## Screening crystals of space group R-3m for a chosen value of the longitudinal speed of sound

Among 13 crystals of space group R-3m, we look for one with a longitudinal speed of sound of 6.04 km/s, within 0.10 km/s. Each candidate is calculated in turn, using SevenNet-0 in SevenNet. The following table collects the mean nearest-neighbour distance of the candidates, as found in earlier calculations.

```
candidate   mean nearest-neighbour distance (Å)
Pb2TeSe                                   3.168
Ti4CrN5                                   2.102
BaReF6                                    2.091
Cs2Ga2SO3                                 2.317
FePd                                      2.656
NaPd4Sb2                                  2.739
BaZrN2                                    2.434
KSbO2                                     2.482
Al3GaH12                                  1.727
Al4CoAgRu2                                2.491
Co3RuSi8                                  2.323
NdSiO                                     2.377
CoNi3Pd4                                  2.638
```

In earlier results for crystals of space group R-3m, candidates with a larger mean nearest-neighbour distance have mostly had a lower longitudinal speed of sound, which points the search in a useful direction.

The first candidate is Cs2Ga2SO3, with a longitudinal speed of sound of 4.41 km/s. To bring the value up, we pick BaReF6, whose mean nearest-neighbour distance of 2.091 Å is smaller. This yields 3.28 km/s. This is a step in the wrong direction: BaReF6 departs from the target despite the rule of thumb. So the mean nearest-neighbour distance does not decide everything, and we carry on. To bring the value up, we pick Al3GaH12, whose mean nearest-neighbour distance of 1.727 Å is smaller. This yields 6.10 km/s. The search is therefore over: this crystal meets the requirement.